The question is which of 12 films with (110) faces that contain arsenic has an ionisation energy of 4.77 eV, within 0.03 eV. The ionisation energy is calculated for one candidate at a time with LDA in VASP.

The table below lists the band gap for each candidate, taken from earlier calculations.

| candidate | crystal structure | film | band gap (eV) |
|---|---|---|---|
| In3AsP2(110) | – | 12 Å, As at the surface | 0.92 |
| In2SbAs(110) | – | 9 Å, As at the surface | 0.62 |
| Zn2Ge2As3P(110) | – | 8 Å, P at the surface | 0.36 |
| In5Sb3As2(110) | – | 11 Å, As at the surface | 0.44 |
| AlAs(110) | zinc blende | 10.1 Å | 0.72 |
| MgSiAs2(110) | I-42d | 10.5 Å | 0.91 |
| GaAs(110) | Pa-3 | 12.2 Å | 0.18 |
| Si6AsN5O3(110) | – | 14 Å, As at the surface | 0.86 |
| Ga2SbAs(110) | – | 9 Å, As at the surface | 0.56 |
| ZnGeAs2(110) | I-42d | 4.0 Å | 0.94 |
| In3Sb2As(110) | – | 14 Å, As at the surface | 0.40 |
| InAs(110) | zinc blende | 8.5 Å | 0.81 |

The choice of candidates is guided by earlier results for films with (110) faces that contain arsenic, in which a larger band gap has mostly gone together with a higher ionisation energy.

1. For the first candidate, In3AsP2(110), the calculated ionisation energy is 5.12 eV.
2. Being too high, this calls for a candidate with a band gap that is smaller. In2SbAs(110), at 0.62 eV, gives 4.93 eV.
3. Following a linear estimate based on the last two results, a band gap near 0.37 eV should hit the target. Among the candidates left, Zn2Ge2As3P(110) (0.36 eV) is nearest and gives 5.23 eV.
4. The result for Zn2Ge2As3P(110) moved away from the target, against the rule of thumb, so the band gap is evidently not all that matters. The search continues regardless. As the result lies above the target, the search continues with GaAs(110), where the band gap is smaller at 0.18 eV, and obtains 4.79 eV.

This is the crystal we were looking for, so the search stops here.